For HfTiS2O2 (Cmmm), I searched for the pressure that gives a lattice parameter a of 6.7611 Å within 0.0100 Å, using PBE+U in VASP. Only 0, 4, 8, 12 and 16 GPa can be run, and nothing in between.

I began at 12 GPa and got 6.6003 Å. The last value is too low, and pressure usually shortens the lattice parameters. The next setting is therefore 8 GPa, with a result of 6.6428 Å. From a linear estimate the target lies at about −3.1 GPa, so next is 0 GPa, the closest available. It gives 6.7567 Å. That is close enough to 6.7611 Å to be within the tolerance, so no further runs are needed.

All runs described above, in the order they were made:

```
pressure (GPa),a (Å)
12,6.6003
8,6.6428
0,6.7567
```